### LaAl2BiO6 (I-42m): adjusting biaxial strain in the (001) plane to reach a set density

Goal: a density of 7.094 g/cm³ (within 0.010 g/cm³) for LaAl2BiO6 (I-42m), reached by changing the biaxial strain in the (001) plane. Calculations were done with MACE-MPA-0 in MACE 0.3.16. The possible settings were 0, +1.2, +2.4 and +3.6 %, and runs were restricted to these.

The first run, at 0 %, gave 7.392 g/cm³. Because stretching a crystal usually lowers its density and the last result was too high, the next setting followed directly: +2.4 %. Its run gave 7.195 g/cm³.

The last two runs, joined by a straight line, pointed to about +3.6 %. The next run was at +3.6 %, the nearest available setting, and gave 7.095 g/cm³. This was within the tolerance, so the search ended after three runs.

All runs described above are listed below in the order in which they were made.

| strain (%) | density (g/cm³) |
|---|---|
| 0 | 7.392 |
| 2.4 | 7.195 |
| 3.6 | 7.095 |